This part of the data set asks at which biaxial strain in the (0001) plane the mean nearest-neighbour distance of Nb4Se3S5 (P3m1) reaches 2.5339 Å, within 0.0020 Å. The answer comes from calculations with r2SCAN+D3(BJ) in VASP. The settings covered by the runs are 0, +1, +2 and +3 %. No other settings can be checked with this data.

A first run is made at +2 %. It gives 2.5291 Å.

The current value is too low, and stretching a crystal usually moves its atoms apart. The search therefore moves to +3 %, which gives 2.5377 Å.

No available setting gives a result close enough to 2.5339 Å. The target lies between the results of two neighbouring settings, +2 % and +3 %, and neither is within the tolerance. +3 % comes closest, with 2.5377 Å. On a straight line between the two results, the target falls at about +2.6 %.